**Tuning the lattice parameter a of CaZn2As2 (P-3m1) by pressure**

Target: a lattice parameter a of 4.05 Å ± 0.01 Å for CaZn2As2 (P-3m1). Parameter varied: pressure. Method: PBEsol, VASP. The protocol allows calculations at 0, 2, 4 and 6 GPa and at no intermediate or further settings.

Run 1, at 0 GPa, gives 4.12 Å.
At this stage the result is too high, and pressure usually shortens the lattice parameters. Setting 4 GPa is therefore run next. It gives 4.06 Å.
This meets the target of 4.05 Å within the tolerance, and the search stops here.